**Volume per atom of Pb2SeS (P4/mmm) as a function of strain along [001] under uniaxial stress**

Target: volume per atom of Pb2SeS (P4/mmm) equal to 28.531 Å³ ± 0.030 Å³, varying the strain along [001] under uniaxial stress. Method: TPSS, run in VASP. The set of permitted settings is restricted to 0, +1, +2 and +3 %.

The first run, at 0 %, gives 28.086 Å³. The setting +2 % is chosen next, since the value so far is too low and stretching a crystal usually gives it more volume. The calculation at +2 % gives 28.539 Å³. The tolerance is met, and no further runs are needed. The search took two runs.